# Searching films that contain tellurium for a wanted electron affinity

The question here is which of 11 films that contain tellurium reaches an electron affinity of 3.74 eV, give or take 0.02 eV. We calculated the electron affinity one candidate at a time, using PBE in VASP 6.6.1. Before these calculations, the crystal structures had been relaxed with LDA.

We start from the band gaps of the candidates, which were calculated before:

| candidate | crystal structure | film | band gap (eV) |
|---|---|---|---|
| PbTe(110) | rock salt | 18.1 Å | 0.6 |
| InCuTe2(110) | I-42d | 4.3 Å | 1.0 |
| Ge2SnTe2Se(11-20) | P3m1 | 6.2 Å | 0.3 |
| Cs2TeCl6(111) | Fm-3m | 11.6 Å | 2.5 |
| Pb3TeSeS(11-20) | P3m1 | 8.6 Å | 1.0 |
| SnPb2TeSe2(110) | I4/mmm | 9.2 Å | 0.3 |
| Ge5Te4S(010) | Cm | 8.1 Å | 0.6 |
| Pb2TeSe(11-20) | R-3m | 8.8 Å | 0.9 |
| InTlTe2(101) | I4/mcm | 10.7 Å | 0.5 |
| ZnHg4Te5(100) | Imm2 | 6.7 Å | 1.0 |
| MgSnTeS(11-20) | R3m | 10.1 Å | 0.6 |

For films that contain tellurium, a larger band gap usually goes along with a smaller electron affinity, based on earlier results. This helped us choose the next candidate.

For MgSnTeS(11-20), our first candidate, we get an electron affinity of 3.82 eV. This is too high, so next we tried a crystal with a larger band gap: Pb2TeSe(11-20), whose band gap is 0.9 eV. It gives 3.77 eV. Since this is too high, the next candidate should have a larger band gap. We chose InCuTe2(110) (1.0 eV) and got 3.73 eV. That is close enough, so this is the one.